At which strain along [100] under uniaxial stress does the effective hole mass of La3NbO7 (Cmcm) come to 2.006 mₑ, to within 0.020 mₑ? This question is addressed through PBEsol calculations carried out in SIESTA 5.4.2. Structural relaxation had been carried out in advance with r2SCAN, and the resulting geometries were used as given. The runs are restricted to -2.4, -1.2, 0, +1.2 and +2.4 %, and no other settings are available.

The initial run was made at 0 % and produced 2.127 mₑ.
This value is too high, and a single run does not show in which direction to proceed. A second run was therefore made at -2.4 %, giving 2.325 mₑ.
A straight line through the last two runs reaches the target at about +1.5 %. The nearest available setting is +1.2 %, which gave 2.053 mₑ.
The last step went in the right direction but not far enough, so the next run was made further on, at +2.4 %. It gave 1.956 mₑ.
Although the target of 2.006 mₑ lies between the results of the neighbouring settings +1.2 % and +2.4 %, neither result is within the tolerance, and the search concludes here. The closest is +1.2 %, with 2.053 mₑ. A linear estimate between the two results puts the target near +1.8 %.